For SnO2 (Pbcn), we seek the share of Sn replaced by Si at which the formation energy comes to -1.902 eV/atom within 0.050 eV/atom, using PBEsol calculations in the unnamed plane-wave code. Calculations are available only at 0, 25, 50, 75 and 100 %, so the answer must be chosen from these settings.

In the first run, at 0 %, the value obtained is -1.725 eV/atom.

A value above the target at the extreme first setting leaves only the settings on one side. Of these, 25 % comes next and yields -1.919 eV/atom. This meets the target: at 25 %, the value is -1.919 eV/atom, found after two runs.